## Adjusting the mean nearest-neighbour distance of CaO (rock salt) by varying the pressure

At which pressure does the mean nearest-neighbour distance of CaO (rock salt) reach 2.34 Å, within 0.01 Å? This is answered by calculations with PET-MAD-S 1.6 in UPET. The possible settings for a run are limited to 0, 5, 10, 15 and 20 GPa, so the answer has to be found among these values.

Run 1 is made at 15 GPa. It gives 2.31 Å.

The present result is too low, and pressure usually brings the atoms closer together. This points to 10 GPa as the next setting. There the value comes out at 2.34 Å.

The deviation from the target is now within the tolerance. The search therefore ends after two runs.